### A search among crystals of space group Pmn2_1 for a given shear modulus

The goal is a shear modulus of 37 GPa, within 3 GPa, among 15 crystals of space group Pmn2_1. The candidates are calculated one by one with SevenNet-l3i5 in SevenNet.

From previous calculations we already know the volume per atom of each candidate. These values are listed here.

| candidate | volume per atom (Å³) |
|---|---|
| FeBiCl | 21.75 |
| InCuAgSn | 21.02 |
| Ni2SiGe | 12.86 |
| FeTeS | 16.97 |
| ZnNiB | 10.90 |
| Mg2GaAgS4 | 22.63 |
| ScTaO4 | 19.91 |
| MnCoB2 | 8.05 |
| Ir2SiGe | 15.04 |
| MnCo2MoP2 | 11.70 |
| NiRuSiSn | 15.85 |
| NiAg2Sn | 17.13 |
| CoNiB2 | 7.94 |
| NiPtSiGe | 14.65 |
| PbSO4 | 15.80 |

Since earlier results for crystals of space group Pmn2_1 show that those with a larger volume per atom mostly have a lower shear modulus, we let the volume per atom guide which candidate comes next.

The search begins with ZnNiB, at 51 GPa. The target lies below this value. The next crystal should have a larger volume per atom, and Ni2SiGe, at 12.86 Å³, is chosen. Its result is 46 GPa. From a straight line through the previous two points, the target should correspond to a volume per atom near 16.39 Å³. NiRuSiSn, with 15.85 Å³, is the closest candidate left and comes out at 38 GPa. This is the crystal we were looking for, so the search ends here, after three runs.